# CaSi (Cmcm): finding the thickness of a film with (100) faces for a given density of states near the Fermi level

Find the thickness of a film with (100) faces that brings the density of states near the Fermi level of CaSi (Cmcm) to 0.75 states/eV per atom within 0.03 states/eV per atom. Calculations use PBEsol in VASP 6.6.1. Calculations can only be run at the following settings: 4.5, 6.7, 9 and 11.2 Å.

Starting at 9 Å, the calculation gives 0.55 states/eV per atom. This is too low, and one run does not show which way to go, so a second run is made at 11.2 Å. It gives 0.54 states/eV per atom.

Wrong direction. The next run is on the other side, at 6.7 Å, and gives 0.77 states/eV per atom. This is within the tolerance of the target, so the search ends here.

The runs described above are collected in the following table, in the order they were performed.

```
thickness (Å)	DOS within 0.2 eV of the Fermi level (states/eV per atom)
9	0.55
11.2	0.54
6.7	0.77
```